The task is to locate the biaxial strain in the (001) plane at which SnO2 (rutile) reaches a phonon-limited electron mobility at 300 K normal to the strained plane of 416 cm²/(V s), with a tolerance of 1 cm²/(V s). Calculations were done with PBEsol in Quantum ESPRESSO. For the mobility, the bands were fitted to HSE06 in VASP, and the electron–phonon couplings come from a GGA in Quantum ESPRESSO. Only the following settings can be checked: -1.5, -1, -0.5 and 0 %.

First, at 0 %: 435 cm²/(V s). Run one was made at the end of the range and returned too high a value. That leaves settings on one side only. −0.5 % comes next and gives 426 cm²/(V s). The next setting comes from a straight line through the last two runs, which hits the target at roughly −1.06 %. Nearest available is −1 %, with 421 cm²/(V s). From the last two points, a linear estimate places the target at about −1.50 %. The run at −1.5 %, the closest setting, returns 416 cm²/(V s). Since this is within tolerance, the search ends after four runs.